Among 10 films with (11-20) faces, a crystal with a surface energy of 2.48 J/m², within 0.06 J/m², is sought. Candidates are calculated one after the other with MACE-MPA-0 in MACE 0.3.16. For each candidate, the mean nearest-neighbour distance has been determined in earlier calculations. These values are collected in the table below.

```
candidate,crystal structure,film,mean nearest-neighbour distance (Å)
Zn2TeS(11-20),R3m,6.1 Å,2.40
MgNiO2(11-20),R-3m,9.0 Å,2.06
LuB2(11-20),P6/mmm,11.3 Å,2.05
SrTiNi2Sb2(11-20),R3m,6.5 Å,2.53
CoPd(11-20),WC type,5.3 Å,2.45
SnPb3O6(11-20),R-3,8.9 Å,2.14
NiS(11-20),R3m,4.7 Å,2.17
Ga3Sb2As(11-20),P3m1,4.2 Å,2.55
YScIn2N4(11-20),R-3m,5.0 Å,2.27
MgZn3Se2S2(11-20),P3m1,5.9 Å,2.37
```

In choosing candidates, use is made of earlier results for films with (11-20) faces, in which a lower surface energy was mostly found where the mean nearest-neighbour distance was larger.

1. A first calculation was made for CoPd(11-20), giving 1.65 J/m².
2. Since the result was too low, YScIn2N4(11-20) was chosen next for its smaller mean nearest-neighbour distance of 2.27 Å. A value of 1.74 J/m² was obtained.
3. To bring the result up, a candidate with a smaller mean nearest-neighbour distance is needed. The next calculation is for MgNiO2(11-20), with a mean nearest-neighbour distance of 2.06 Å, and gives 1.92 J/m².
4. The value is too low. The search moves to a smaller mean nearest-neighbour distance. For LuB2(11-20), with 2.05 Å, the result is 2.52 J/m².

This is the crystal that was looked for, and no further candidates are examined. In total, four runs were required.